A band gap of 1.084 eV, within 0.080 eV, is to be found among 16 crystals that contain sulfur. Calculations with HSE06 in VASP are carried out for one candidate at a time. Values of the formation energy are available from earlier calculations for all candidates and are summarised in the following table.

<table>
<tr><th>candidate</th><th>formation energy (eV/atom)</th></tr>
<tr><td>Al3CuAs2S2 (P-4m2)</td><td>-0.770</td></tr>
<tr><td>Ag2HgSiTe3S (Cm)</td><td>-0.252</td></tr>
<tr><td>AgHgSI (Pmma)</td><td>-0.351</td></tr>
<tr><td>BeAg2SiS4 (C2)</td><td>-0.549</td></tr>
<tr><td>HgS (wurtzite)</td><td>-0.212</td></tr>
<tr><td>CdCu2SnS4 (I-42m)</td><td>-0.524</td></tr>
<tr><td>ScInCu2S4 (P222_1)</td><td>-0.978</td></tr>
<tr><td>ZnAl4As4S (R3m)</td><td>-0.697</td></tr>
<tr><td>InCuTeS (Cc)</td><td>-0.501</td></tr>
<tr><td>Mg4Te3S (Cm)</td><td>-1.124</td></tr>
<tr><td>Li2Ga2TeS3 (C2)</td><td>-1.019</td></tr>
<tr><td>CuInS2 (I-42d)</td><td>-0.625</td></tr>
<tr><td>Cu2HgSiS4 (I-42m)</td><td>-0.511</td></tr>
<tr><td>AgHgSCl (Pmma)</td><td>-0.450</td></tr>
<tr><td>Li2CdSnS4 (I-42m)</td><td>-0.952</td></tr>
<tr><td>AuIrS2 (R-3m)</td><td>-0.493</td></tr>
</table>

Earlier results for crystals that contain sulfur show that those with a higher formation energy mostly have a smaller band gap. This is used to guide the choice of candidates.

1. The calculation is first performed for AgHgSCl, yielding a band gap of 2.585 eV.
2. A crystal with a higher formation energy is needed because the last value is too high. The choice falls on Ag2HgSiTe3S (formation energy -0.252 eV/atom), which gives 1.117 eV.

The target of 1.084 eV is met within the tolerance, and the search among the crystals ends here.